Task: find the strain along [110] under uniaxial stress at which the transverse strain of LiAg7 (Fm-3m) reaches 0.52 %, within 0.05 %. Calculations with PET-OMAD-S in UPET. Runs are available only at -1.6, -0.8, +0.8 and +1.6 %.

Run 1, at +1.6 %: -0.53 %. Because a crystal that is stretched in one direction usually shrinks across it, a value that is too low calls for a step toward -0.8 %. Run at -0.8 %: 0.26 %. A line through the last two results gives about -1.59 %. Nearest setting is -1.6 %, result 0.52 %. This is within the tolerance around the target of 0.52 %, so the search ends here after three runs.